### On finding a specified volume per atom among crystals that contain zinc

The target is a volume per atom of 31.561 Å³, with a tolerance of 0.700 Å³, and the candidates are 15 crystals that contain zinc. Their volume per atom is calculated individually with r2SCAN in VASP. The table below gives the known mean atomic mass of every candidate.

| candidate | structure | mean atomic mass (u) |
|---|---|---|
| Mg5ZnS6 | C2/m | 31.61 |
| Mg5ZnO6 | P4/mmm | 23.57 |
| Mg3ZnSe2S2 | P3m1 | 45.04 |
| Zn3Cu2O5 | Imm2 | 40.32 |
| Mg2Zn3O5 | Imm2 | 32.47 |
| MgZnTe2 | P3m1 | 86.22 |
| Zn5SnTeSe5 | P3m1 | 80.67 |
| Zn2HgS3 | P3m1 | 71.25 |
| Zr2Zn5Pd5 | Cm | 86.79 |
| Mg3Zn3TeSe3S2 | Pm | 58.14 |
| ZrZn | CsCl type | 78.30 |
| KLiZnTe2 | I-4m2 | 73.32 |
| ZnCd2Br4F2 | Pmmm | 71.98 |
| Zn3Cd3Te4S2 | Pm | 92.32 |
| ZnCuAgSnTe4 | I-4 | 108.24 |

Earlier results for crystals that contain zinc show that those with a higher mean atomic mass mostly have a larger volume per atom. This guides the choice of the next candidate.

For Mg3Zn3TeSe3S2, the first candidate, the calculation gives 24.242 Å³. The result falls short of the target. The next candidate is therefore MgZnTe2, whose mean atomic mass is higher at 86.22 u. Its result is 31.151 Å³. This crystal is therefore the one sought, and the search ends.